Using PET-OMAD-S in UPET 0.3.1, we look for the pressure at which the mean nearest-neighbour distance of SiGe (P3m1) comes to 2.3555 Å, with a tolerance of 0.0030 Å. Only the settings 0, 1.5, 3, 4.5 and 6 GPa are open to us for calculations.

We begin with a run at 0 GPa, which gives 2.3953 Å. The current value is too high, and pressure usually brings the atoms closer together. The next setting is therefore 3 GPa. It returns 2.3668 Å. Drawing a straight line through the last two results, we place the target at about 4.2 GPa. At 4.5 GPa, the nearest setting we can use, the result is 2.3542 Å. The result falls within the tolerance, so no further run is needed.